Using LDA in CP2K, the pressure was adjusted from run to run to bring the volume per atom of VMoSe2S2 (P-6m2) to 16.7 Å³, within 0.1 Å³. The available settings are limited to 0, 1.5, 3 and 4.5 GPa.

A first calculation at 0 GPa returns 17.9 Å³. The current value is too high, and pressure lowers the volume per atom. The search therefore continued with 1.5 GPa, which produced 17.4 Å³. On a straight-line estimate the target falls at about 3.6 GPa, so the next run is at the nearest setting, 3 GPa. It gives 17.0 Å³. A straight line through the last two runs reaches the target at about 4.1 GPa. The nearest available setting is 4.5 GPa, which gives 16.7 Å³. The value is accepted, being within the tolerance, and the search ends.